The task is to find, among 12 films with (110) faces, one whose ionisation energy is 4.482 eV to within 0.100 eV. Each candidate is calculated separately with PBE in SIESTA. Earlier calculations give the band gap of each candidate, as listed in the table below.

```
candidate     crystal structure              film  band gap (eV)
Ge2N2O(110)                Imm2            11.8 Å            1.7
LiSi2N3(110)             Cmc2_1             9.2 Å            3.6
GaCuS2(110)               I-42d             5.7 Å            1.1
NaFeF3(110)                Cmcm             6.0 Å            0.2
TiO2(110)              I4_1/amd             5.4 Å            2.8
ScN(110)              rock salt             9.6 Å            0.5
SiSn(110)           zinc blende  12.7 Å, H-capped            0.9
ZnTe(110)           zinc blende            19.7 Å            1.4
TiSnS4(110)                Imma            10.2 Å            0.8
ZnBeO2(110)               I-42d             9.1 Å            2.8
SrCl2(110)             fluorite            17.1 Å            4.9
VNiSi(110)         half-Heusler             7.8 Å            0.0
```

Among films with (110) faces, a larger band gap mostly goes with a higher ionisation energy, according to earlier results. We use this to choose the next candidate. The first candidate is TiSnS4(110), with an ionisation energy of 6.208 eV. Too high. A smaller band gap should help, so the next candidate is VNiSi(110), with a band gap of 0.0 eV. It gives 4.501 eV. This crystal meets the target of 4.482 eV within the tolerance, so it is the one we wanted.